**A crystal with the wanted cohesive energy among crystals of two elements**

The task is to find, among 13 crystals of two elements, one with a cohesive energy of 2.30 eV/atom within 0.09 eV/atom. The cohesive energy is calculated with Hartree-Fock in VASP, candidate by candidate. All calculations use structures relaxed with AFQMC.

Each candidate's mean atomic mass is known beforehand:

```
candidate     structure  mean atomic mass (u)
CdF2           fluorite                    50
Be2C       antifluorite                    10
CaO           rock salt                    28
BeO           rock salt                    13
GaP         zinc blende                    50
BeS         zinc blende                    21
PbF2           fluorite                    82
BP          zinc blende                    21
ZnTe        zinc blende                    96
CdS           rock salt                    72
InP         zinc blende                    73
MgSe          rock salt                    52
MgS           rock salt                    28
```

Earlier results for crystals of two elements show that those with a higher mean atomic mass mostly have a lower cohesive energy. This guides the choice. Starting with CdS, we obtain a cohesive energy of 1.51 eV/atom. Since the value is too low, we pick CdF2, whose mean atomic mass is lower at 50 u. The result is 2.34 eV/atom. That matches the target of 2.30 eV/atom, so this crystal is the one sought. The search ends after two runs.